Among 13 crystals of three elements, a crystal is sought whose mean nearest-neighbour distance equals 2.0830 Å, within 0.0300 Å. Each candidate is calculated in turn with PBEsol in VASP.

For all candidates, the mean atomic mass is known already, as listed here.

| candidate | structure | mean atomic mass (u) |
|---|---|---|
| SrCdF4 | R-3m | 46.00 |
| HfSn3O8 | P2/m | 55.22 |
| In2Si2O7 | C2/m | 36.16 |
| Si5PbC6 | P31m | 34.97 |
| Li3NbO4 | I-42m | 22.22 |
| Mg2AgPt | P4/mmm | 87.89 |
| GaSbAs2 | Pm | 85.33 |
| Hf3NbN4 | Pm-3m | 85.55 |
| HfTaN2 | P-3m1 | 96.86 |
| LaVO3 | Pnma | 47.57 |
| Au2SnS3 | Imm2 | 101.47 |
| Ti3W3Sb2 | R32 | 117.33 |
| Ni2SiGe | P2_1 | 54.53 |

Guided by earlier results for crystals of three elements, in which a higher mean atomic mass mostly came with a larger mean nearest-neighbour distance, the search picks its candidates accordingly. The first candidate is Au2SnS3, with a calculated mean nearest-neighbour distance of 2.4082 Å. Too high a result leads to HfSn3O8, a candidate with a lower mean atomic mass (55.22 u). The calculation gives 2.0702 Å. The result matches the target of 2.0830 Å within the tolerance, so this is the crystal that was looked for.